Suppose we need the mean nearest-neighbour distance of Ga5In3C6 (Pm) to be 2.246 Å, to within 0.020 Å. At which share of Ga replaced by Tl does that happen? Calculations with r2SCAN in VASP 6.6.1 can tell us. For this question, the allowed settings are 0, 20, 60, 80 and 100 %. A run at any other setting is not possible.

To begin, a run at 20 % yields 2.052 Å. Since the result is too low and a single run cannot show the direction, we try 80 % next, which gives 2.202 Å.

From the last two runs, a linear estimate puts the target at roughly 98 %. We take 100 %, the nearest available setting, and obtain 2.279 Å. Since 80 % and 100 % are neighbouring settings and their results lie on opposite sides of 2.246 Å, there is nothing in between to try, and neither result is within the tolerance. The best we can report is 100 %, with 2.279 Å. Linear interpolation between the two gives about 91 % as the point where the target would be reached.